For LiFePO4 (Pnma), the volume per atom is to reach 9.92 Å³, within 0.02 Å³. The biaxial strain in the (001) plane needed for this is found with PBEsol calculations in VASP. Runs are available only at -3, -2, -1 and 0 %.

The search starts at -1 %. This gives 10.06 Å³.

The next run uses -2 % and gives 9.93 Å³. This choice follows from the last result, which was too high, and from the fact that stretching a crystal usually gives it more volume.

That is within the tolerance, so no further run is needed.